One by one, 12 crystals of four elements can be calculated with r2SCAN+D3(BJ) in VASP 6.6.1. The question is which of them has an effective electron mass of 0.35 mₑ, within 0.01 mₑ. All geometries had first been relaxed with PBE+D3(BJ), a different method from the one used here. Each candidate's minimum direct gap has been calculated before. The values are as follows.

```
candidate    structure  minimum direct gap (eV)
In4Te2SeS           Cm                      0.5
Ga3InSeS3         P3m1                      1.6
Ca3Ga2Cl2O5     I4/mmm                      4.1
GaInSeS         P6_3mc                      1.0
GeSnSe3S            Cm                      0.7
In8TeSe6S          R3m                      0.7
Al4Te2SeS         P3m1                      1.8
Bi2Sb2Te3S3         Cm                      0.6
Sr3Ga2Cl2O5     I4/mmm                      3.1
Al3Ga5Se6S2       P3m1                      1.5
InBiTeSe2          R3m                      1.2
Mg3Ga2Cl2O5     I4/mmm                      2.8
```

Earlier results for crystals of four elements show that those with a larger minimum direct gap mostly have a larger effective electron mass. This guides the choice of the next candidate. Calculated first, Ca3Ga2Cl2O5 yields an effective electron mass of 0.42 mₑ. The result lies above the target. We move to a crystal with a smaller minimum direct gap, Sr3Ga2Cl2O5 (3.1 eV), and get 0.35 mₑ. That is close enough to the target to end the search, after two runs, with this crystal.